At which pressure does the volume per atom of BaClF (half-Heusler) reach 22.04 Å³, within 0.10 Å³? This section answers the question with LDA calculations in SIESTA. Calculations are available at 0, 2, 4 and 8 GPa and at no other settings.

A first calculation at 0 GPa yields 24.96 Å³. At this point the value is too high. It is known that pressure lowers the volume per atom, so the search moves to 2 GPa. The result there is 24.02 Å³. The last two runs define a straight line, which crosses the target at about 6.2 GPa. At 8 GPa, the nearest available setting, the result is 22.08 Å³. With this result close enough to 22.04 Å³, the search ends after three runs.